We have 14 crystals of space group P4/mmm and want one whose basal-plane phonon-limited resistivity at 300 K is 41.9 μΩ cm, give or take 1.0 μΩ cm. We calculate the basal-plane phonon-limited resistivity at 300 K for one candidate after another with r2SCAN in the unnamed plane-wave code. Earlier calculations already give the Drude plasma energy of each candidate, so we list them here.

| candidate | Drude plasma energy (eV) |
|---|---|
| In2Ir | 5.163 |
| Al3Co2Ru | 4.460 |
| TiAl2Cu | 4.685 |
| MgZr2Ti | 3.508 |
| AuPdSn4 | 6.877 |
| AlGaCo2 | 3.894 |
| Al3Ni2Ag | 7.039 |
| Al5Ag | 9.580 |
| InCuPd2 | 5.061 |
| AlNi2Cu | 4.061 |
| Al2CuRu | 5.751 |
| InAg2Au | 8.487 |
| Ti2CuW | 4.724 |
| Y3Zn2Au | 3.798 |

Here the Drude plasma energy helps us. For crystals of space group P4/mmm, earlier results show that a higher Drude plasma energy mostly means a lower basal-plane phonon-limited resistivity at 300 K, so we pick candidates accordingly.

The first candidate is AuPdSn4, which gives 16.8 μΩ cm. That lands too low. We choose MgZr2Ti, which has a lower Drude plasma energy of 3.508 eV, and get 41.4 μΩ cm. With 41.4 μΩ cm, MgZr2Ti meets the target of 41.9 μΩ cm, and we stop.